Among 8 sheets that contain arsenic, one with an electron affinity of 4.96 eV (tolerance 0.05 eV) is wanted. Candidates are calculated singly with r2SCAN in GPAW. The band gap of each candidate is known from earlier calculations:

```
candidate  band gap (eV)
SiAs               2.040
PbAsSe             0.994
As2Te3             0.621
Sb2AsPS8           1.232
SbAsO4             4.313
SnAsSe             2.053
Cr2AsPS8           0.854
GaAs               0.643
```

Among sheets that contain arsenic, a larger band gap has mostly gone with a smaller electron affinity in earlier results. The search uses this to pick candidates. For SbAsO4, the first candidate, the calculated electron affinity is 2.68 eV. Below the target, so the search turns to a smaller band gap. PbAsSe, at 0.994 eV, yields 4.99 eV. This crystal matches the target of 4.96 eV, and the search ends after two runs.